To find the biaxial strain in the (001) plane at which Si3N4 (I-43d) has a density of 3.442 g/cm³ (within 0.006 g/cm³), calculations were run with PBEsol using Quantum ESPRESSO 7.5. Within this data set, results can only be looked up at 0, +1, +2 and +3 %.

A first run is made at +2 %. It gives 3.399 g/cm³. Because stretching a crystal usually lowers its density, a value that is too low tells us which side to search next. The next setting is +1 %, with a result of 3.429 g/cm³.

That moved toward the target without reaching it. Going further, to 0 %, gives 3.461 g/cm³. The search ends without a match. Of the available settings, 0 % and +1 % are neighbours, and their results fall on either side of 3.442 g/cm³. Neither lies within the tolerance. The nearer one is +1 %, at 3.429 g/cm³. Interpolating linearly between them gives about +0.6 % for the target.